## Tuning the in-plane stress of K2Na3Ag3Se4 (Cm) through the biaxial strain in the (001) plane

The question addressed by these PBE calculations in VASP 6.6.1 is at which biaxial strain in the (001) plane the in-plane stress of K2Na3Ag3Se4 (Cm) equals -0.95 GPa, within a tolerance of 0.09 GPa. Only the settings -2, -1, +1 and +2 % were available for the runs.

The first run, at +1 %, gives 0.43 GPa.

At this point the result is too high. It is known that more stretching needs more tensile stress. This points the search toward -1 %, where the value is -0.46 GPa.

From the last two runs, a linear estimate puts the target at about -2.1 %. The closest setting available is -2 %, and there the result is -0.96 GPa.

This meets the target of -0.95 GPa within the tolerance, so the search stops after three runs.